### Volume per atom of YGaN2 (P-4m2) as a function of biaxial strain in the (001) plane

The aim is to find the biaxial strain in the (001) plane for which YGaN2 (P-4m2) has a volume per atom of 14.34 Å³, to within 0.02 Å³. Calculations with PET-OMAD-S, carried out in UPET, serve this purpose. The set of permitted settings comprises -3, -2, -1 and 0 % and nothing beyond these.

The starting point is 0 %, which gives 14.43 Å³.
The result so far is too high. The relation that stretching a crystal usually gives it more volume determines the side on which the search continues, and the calculation at -1 % yields 14.33 Å³.
The value falls within the accepted tolerance, which brings the search to an end after two runs.
An interpolation between the runs indicates that exactly 14.34 Å³ corresponds to about -0.90 %.